## Search for a given minimum direct gap among crystals of three elements

The aim is to identify, among 9 crystals of three elements, a crystal whose minimum direct gap is 6.09 eV within 0.10 eV. Calculations with SCAN in VASP 6.6.1 are performed on one candidate at a time.

Each candidate's mean atomic mass has been determined previously and is shown below.

```
candidate          mean atomic mass (u)
LuNbO4 (Cmmm)                     55.31
Al2GaN3 (P3m1)                    27.62
MgSb2O6 (P-42_1m)                 40.42
Mg2SeS (R3m)                      39.91
MgSiO3 (Cmcm)                     20.08
Ga4InP5 (R3m)                     54.86
In2AsP (Pmn2_1)                   83.88
HfSnO4 (Cc)                       60.20
Ca3PCl3 (Pm-3m)                   36.79
```

Among crystals of three elements, previous calculations indicate that a higher mean atomic mass generally accompanies a smaller minimum direct gap. The search is directed accordingly. The first calculation concerns Ca3PCl3 and yields a minimum direct gap of 2.18 eV. Because this value is below the target, the next calculation concerns MgSiO3, whose mean atomic mass is lower, at 20.08 u. It returns 6.03 eV. MgSiO3 meets the target with a value of 6.03 eV. The search required two runs.